Objective: an ionisation energy of 7.25 eV ± 0.20 eV among 17 films that contain antimony. Method: PBE in Quantum ESPRESSO, one candidate per run. Earlier calculations give the following values of mean nearest-neighbour distance for the candidates.

| candidate | crystal structure | film | mean nearest-neighbour distance (Å) |
|---|---|---|---|
| Li3Sb(0001) | P6_3/mmc | 12.5 Å | 2.67 |
| Na3Sb(0001) | P6_3/mmc | 14.3 Å | 3.12 |
| LaSbSe2O(100) | P4/nmm | 8.1 Å | 2.48 |
| PbSb2O6(11-20) | P-31m | 10.8 Å | 2.04 |
| SrCaCu2Sb2(11-20) | P-3m1 | 4.5 Å | 2.69 |
| AlSb(110) | zinc blende | 4.4 Å | 2.64 |
| InSb(110) | zinc blende | 7.0 Å | 2.87 |
| AlGa3Sb2As2(11-20) | P3m1 | 4.2 Å | 2.48 |
| PtSb2(001) | Pa-3 | 13.1 Å | 2.66 |
| In6BiSb3P2(11-20) | – | 7 Å, P at the surface | 2.75 |
| PbSbAsO6(11-20) | P312 | 7.8 Å | 1.92 |
| In2SbAs(11-20) | P3m1 | 9.1 Å | 2.71 |
| In5Sb2As3(100) | Imm2 | 9.0 Å | 2.70 |
| GaInSbAs(11-20) | R3m | 4.4 Å | 2.56 |
| GaAgSbCl(11-20) | R3m | 4.4 Å | 2.46 |
| Na3Li3Sb2(11-20) | P3m1 | 10.1 Å | 2.89 |
| MgSb2O6(100) | P4_2/mnm | 4.7 Å | 1.96 |

Among films that contain antimony, a larger mean nearest-neighbour distance has mostly gone with a lower ionisation energy in earlier results, and the search uses this to choose the next candidate.

Starting with In5Sb2As3(100), the calculated ionisation energy is 4.75 eV.

Since the result is below target, PbSb2O6(11-20) is chosen for its smaller mean nearest-neighbour distance of 2.04 Å. It gives 7.21 eV.

This crystal meets the target, and no further candidates need to be checked.